My question here is which of 11 films that contain titanium reaches a density of states near the Fermi level of 0.838 states/eV per atom, with a tolerance of 0.020 states/eV per atom. I answered it by calculating candidates one after another with PBEsol in Quantum ESPRESSO. Earlier calculations provide the mean nearest-neighbour distance of every candidate, and I collect them here.

\begin{tabular}{lrrr}
\hline
candidate & crystal structure & film & mean nearest-neighbour distance (Å) \\
\hline
TiWSi2(100) & Pmn2\_1 & 4.0 Å & 2.50 \\
ZrTiSi2(100) & Pmn2\_1 & 7.4 Å & 2.49 \\
Ti2NiPtSi2(010) & P2\_1/m & 5.6 Å & 2.38 \\
TiOs(110) & CsCl type & 6.5 Å & 2.61 \\
TiNiSi(001) & Pnma & 13.9 Å & 2.37 \\
TiAl(110) & Pmmm & 9.5 Å & 2.73 \\
TiSi2(100) & Fddd & 6.0 Å & 2.47 \\
TiVSi4(010) & Amm2 & 5.2 Å & 2.46 \\
TiAlN2(11-20) & R-3m & 5.8 Å & 1.96 \\
TiNi3(0001) & P6\_3/mmc & 6.2 Å & 2.47 \\
Ti2AlN(11-20) & P6\_3/mmc & 5.9 Å & 2.16 \\
\hline
\end{tabular}

Earlier results for films that contain titanium show that those with a larger mean nearest-neighbour distance mostly have a higher density of states near the Fermi level. I use this to guide the choice of the next candidate.

For TiSi2(100), the first candidate, I obtain 0.707 states/eV per atom. Since the value falls short of the target, the next candidate should have a larger mean nearest-neighbour distance. I chose TiOs(110) (2.61 Å) and obtained 0.845 states/eV per atom. This is the crystal I was looking for, so the search ends here, after two runs.